Tuning the volume per atom of Co2NiSi6 (I4/mmm) by biaxial strain in the (001) plane

The aim was to find the biaxial strain in the (001) plane at which Co2NiSi6 (I4/mmm) attained a volume per atom of 12.71 Å³ within 0.02 Å³. Calculations were performed with PBEsol in VASP. Only the settings -2.4, -1.2, 0, +1.2 and +2.4 % were available for the calculations.

A first calculation was performed at 0 % and yielded 12.59 Å³. The next step followed from the fact that stretching a crystal usually gives it more volume. Given that the value so far was too low, +2.4 % was evaluated and produced 12.85 Å³. A straight line through the last two runs reached the target at about +1.1 %. The nearest available setting, +1.2 %, gave 12.72 Å³. This value fell within the tolerance, so the search was concluded after three runs.